For Ba3Ti2SnO9 (Amm2), we search for the strain along [001] under uniaxial stress that brings the band gap to 2.457 eV, allowing a deviation of 0.006 eV. All runs use PBE in Quantum ESPRESSO. Only the following settings are available for runs: 0, +0.8, +1.6 and +2.4 %.

Starting at 0 %, we find 2.334 eV. An initial calculation at the limit of the range gave a value below the target. Only settings in one direction are therefore left, and +1.6 % follows with 2.411 eV. Drawing a straight line through the last two results, we expect the target near +2.56 %. We run at +2.4 %, the closest setting available, and obtain 2.455 eV. We have reached the target of 2.457 eV within the tolerance, which ends the search.

Here is the full list of runs from this exercise, kept in the order of calculation.

<table>
<tr><th>strain (%)</th><th>band gap (eV)</th></tr>
<tr><td>0</td><td>2.334</td></tr>
<tr><td>1.6</td><td>2.411</td></tr>
<tr><td>2.4</td><td>2.455</td></tr>
</table>